Screening crystals of space group I-4m2 for a target maximum zone-centre phonon frequency without LO shift

Among 9 crystals of space group I-4m2, the search looks for one whose maximum zone-centre phonon frequency without LO shift comes to 306 cm⁻¹, give or take 20 cm⁻¹, calculating candidates one by one with PBEsol in the unnamed plane-wave code. For every candidate, the bulk modulus is known from previous calculations, as the following table shows.

```
candidate,bulk modulus (GPa)
Ti2SiGeO8,228
Zr2HfTiN4,276
Mg5Te4S,39
Hf2TiTaN4,303
VWO4,211
TiMoC,212
Mg2Zn2CdS5,66
Al2CuAsSe2,73
Mg2Zn3SeS4,67
```

Earlier results for crystals of space group I-4m2 offer a useful guide: among them, a higher bulk modulus mostly goes with a higher maximum zone-centre phonon frequency without LO shift. That pattern shapes the choice of which candidate to try. To start with, Mg2Zn3SeS4 is calculated and gives 395 cm⁻¹. Since the value is above the target, the search moves to a crystal with a lower bulk modulus, namely Mg5Te4S (39 GPa), which gives 306 cm⁻¹. That falls inside the tolerance, so this is the crystal the search set out to find.